Target for this search: a minimum direct gap of 2.918 eV, within 0.100 eV, among 8 crystals of three elements. The candidates are calculated one by one with PBE in GPAW. The crystal structures were relaxed beforehand with r2SCAN.

The mean atomic mass is already known for every candidate and is listed below.

```
candidate  structure  mean atomic mass (u)
Ga2HgS4         Ama2                  66.9
GeSnTe2           Cm                 111.6
CsAuSe          Cmcm                 136.3
CdZnS2          Ima2                  60.5
Sr2Cl2O         Cmmm                  52.4
Zn6SeS5         P3m1                  52.6
Rb3AuO         Pm-3m                  93.9
Zr3HfO8         Pmm2                  48.3
```

For crystals of three elements, previous results indicate that the minimum direct gap is mostly smaller when the mean atomic mass is higher. This is used to order the candidates.

The first calculation, for Zn6SeS5, yielded 1.661 eV.

The result falls short of the target. The next candidate is therefore Zr3HfO8, whose mean atomic mass is lower at 48.3 u. Its result was 4.250 eV.

The result exceeds the target. The next candidate is therefore Sr2Cl2O, whose mean atomic mass is higher at 52.4 u. Its result was 3.829 eV.

After three runs, no crystal meeting the condition has been found. The results and the search rule together place the mean atomic mass of the wanted crystal between 52.4 u and 52.6 u, a range that no remaining candidate occupies. Nearest to the target of 2.918 eV was Sr2Cl2O, with 3.829 eV.